### Share of Ga replaced by Tl required for a given density of AlGa (R-3m)

At which share of Ga replaced by Tl does the density of AlGa (R-3m) equal 7.32 g/cm³, within 0.20 g/cm³? PBEsol calculations in VASP 6.6.1 are used to answer this. Runs are available at 0, 25, 50, 75 and 100 % and at no intermediate or further settings.

A first run at 100 % results in 8.32 g/cm³.

The first run used a setting at one end of the available range, and the result was too high. Only settings on one side are therefore left, and 50 % was run next. It gave 6.81 g/cm³.

A linear estimate based on the last two runs gives 67 %. This is rounded to the nearest available setting, 75 %, which gives 7.61 g/cm³.

Neither 50 % nor 75 % gives a result within the tolerance, although 7.32 g/cm³ lies between the two, and no setting lies between them. Of the two, 75 % is closer, with 7.61 g/cm³. A linear estimate puts the target at about 66 %.